For WSeS (R3m), the question is which biaxial strain in the (0001) plane gives a mean nearest-neighbour distance of 2.4594 Å, to within 0.0010 Å. It is answered with PBE+D3(BJ) calculations in VASP. The available settings are limited to -0.75, 0, +0.75 and +1.5 %.

Starting at 0 % gives 2.4522 Å. Current value: too low. As stretching a crystal usually moves its atoms apart, the search turns to +1.5 %, which returns 2.4621 Å.

By a linear estimate the target lies at about +1.09 %. The nearest setting is +0.75 %, and it returns 2.4570 Å. The target of 2.4594 Å sits between the results for +0.75 % and +1.5 %, two neighbouring settings, and neither is close enough. +0.75 % gives the nearer value, 2.4570 Å. A linear fit between the two suggests about +1.10 %.